Calculations with SevenNet-l3i5 in SevenNet are performed on one candidate at a time to find which of 12 crystals that contain aluminium has a density of 5.252 g/cm³, within 0.200 g/cm³.

Known values of the mean atomic mass for the candidates are collected in the following table.

```
candidate	structure	mean atomic mass (u)
AlGa5P6	P3m1	46.8
Y2V2AlSb	Amm2	71.4
YAlPd	P-62m	74.1
AlGaPbO4	Cc	52.6
Al2InSbAs2	I-4m2	73.4
MgZnAl4O8	F-43m	23.3
Al2SiGeO7	Cm	24.2
Nb12Al3In	Pmmm	81.9
ScAlO3	C2/c	24.0
ScAl2GaN4	P4mm	28.1
AlGa2In2P5	R3m	55.1
TaMn2Al	Heusler	79.5
```

In earlier results for crystals that contain aluminium, crystals with a higher mean atomic mass were mostly found to have a higher density, and this was taken into account in choosing the next candidate.

A value of 3.988 g/cm³ is found for the first candidate, AlGa2In2P5. The value is too low, and Y2V2AlSb, having a higher mean atomic mass of 71.4 u, is therefore examined. It gives 5.385 g/cm³. The candidate meeting the target is Y2V2AlSb, with 5.385 g/cm³.